To find the strain along [001] under uniaxial stress that brings the minimum direct gap of InS (I4/mcm) to 0.833 eV (tolerance 0.004 eV), we ran a series of HSE06@PBE calculations in GPAW. Structural relaxation had been carried out beforehand with PBE. Within this study, runs can be made at -0.75, 0, +0.75 and +1.5 % and at no other setting.

The first run, at -0.75 %, gives 0.751 eV. 0 % was tried next, because the first run, made at the end of the range of settings, gave a value that was too low and left candidates on one side only. It gave 0.777 eV. A straight line through the last two runs reaches the target at about +1.62 %. The nearest available setting, +1.5 %, gives 0.834 eV. This lies within the tolerance, and the search for 0.833 eV ended after three runs.

For completeness, the table below gives every run described above in chronological order.

| strain (%) | minimum direct gap (eV) |
|---|---|
| -0.75 | 0.751 |
| 0 | 0.777 |
| 1.5 | 0.834 |